**Picking out one of the crystals that contain arsenic by its transverse speed of sound**

Among 11 crystals that contain arsenic, I looked for one with a transverse speed of sound of 3.414 km/s (within 0.090 km/s), calculating the candidates one after another with MACE-MPA-0 in MACE 0.3.16.

The table below lists the volume per atom for each candidate, taken from earlier calculations.

| candidate | structure | volume per atom (Å³) |
|---|---|---|
| AuSnAs | C2 | 26.431 |
| GaIn5Sb2As4 | Pm | 30.725 |
| PdGeAs | half-Heusler | 18.891 |
| AlGaInSbAs2 | C2 | 27.403 |
| In6As5N | P3m1 | 27.230 |
| B6SbAsP4 | C222 | 13.070 |
| Th2AsIO2 | P4mm | 21.090 |
| ZnSiSbAs | I2_12_12_1 | 25.189 |
| AlGa2AsN2 | P3m1 | 14.452 |
| CuGeAsSe | R3m | 22.433 |
| FeMoAsP | P3m1 | 13.927 |

The choice of candidates is guided by earlier results for crystals that contain arsenic, in which a larger volume per atom has mostly gone together with a lower transverse speed of sound. For the first candidate, PdGeAs, the calculated transverse speed of sound is 1.242 km/s. The value falls short, so the next choice is B6SbAsP4, whose volume per atom of 13.070 Å³ is smaller. Its result is 4.194 km/s. The last two results, joined by a straight line, suggest a volume per atom of about 14.608 Å³. That makes AlGa2AsN2 the next choice, with 14.452 Å³, and it returns 2.909 km/s. From a straight line through the last two points, the target should lie at a volume per atom of around 13.909 Å³. FeMoAsP, at 13.927 Å³, is the closest of those left and gives 3.469 km/s. So FeMoAsP is the answer, giving 3.469 km/s, and the search needed four runs.